## Net spin moment per atom across films that contain antimony: a targeted search

Among 11 films that contain antimony, one is sought whose net spin moment per atom lies within 0.040 μB of 1.120 μB. Each candidate is calculated in turn with PBE in the unnamed plane-wave code.

Values of density of states near the Fermi level from earlier calculations are given for all candidates in the table below.

<table>
<tr><th>candidate</th><th>crystal structure</th><th>film</th><th>DOS within 0.2 eV of the Fermi level (states/eV per atom)</th></tr>
<tr><td>FeSb2(001)</td><td>Pnnm</td><td>6.6 Å</td><td>0.812</td></tr>
<tr><td>Mn2AlSb(001)</td><td>P2_1</td><td>4.9 Å</td><td>0.611</td></tr>
<tr><td>Mn4Al2BiSb(100)</td><td>–</td><td>10 Å, Bi at the surface</td><td>0.745</td></tr>
<tr><td>Fe3Co2Sb10(001)</td><td>–</td><td>8 Å, Co at the surface</td><td>0.948</td></tr>
<tr><td>TiMnSbAs(11-20)</td><td>P3m1</td><td>5.6 Å</td><td>0.725</td></tr>
<tr><td>Mn4Al2SbAs(100)</td><td>–</td><td>10 Å, As at the surface</td><td>0.654</td></tr>
<tr><td>Cr2Fe3Sb10(001)</td><td>–</td><td>8 Å, Cr at the surface</td><td>0.959</td></tr>
<tr><td>Fe3Ni2Sb10(001)</td><td>–</td><td>8 Å, Ni at the surface</td><td>0.886</td></tr>
<tr><td>CaEuSb4(010)</td><td>–</td><td>9 Å, Eu at the surface</td><td>0.688</td></tr>
<tr><td>CrSb2(101)</td><td>I4/mcm</td><td>10.8 Å</td><td>0.768</td></tr>
<tr><td>MnCrAlSb(001)</td><td>P2_1</td><td>9.9 Å</td><td>0.780</td></tr>
</table>

Earlier work on films that contain antimony shows that a higher density of states near the Fermi level is mostly found together with a smaller net spin moment per atom, and this is used to direct the search.

The calculation of FeSb2(001), as first candidate, yields 0.471 μB.

The result falls short of the target. The next candidate therefore has a lower density of states near the Fermi level: Mn4Al2SbAs(100) (0.654 states/eV per atom), which gives 1.304 μB.

Joining the two latest results by a straight line places the target near a density of states near the Fermi level of 0.689 states/eV per atom. CaEuSb4(010), with 0.688 states/eV per atom, is the nearest remaining candidate and yields 1.125 μB.

The crystal sought has thus been found, and the search is complete.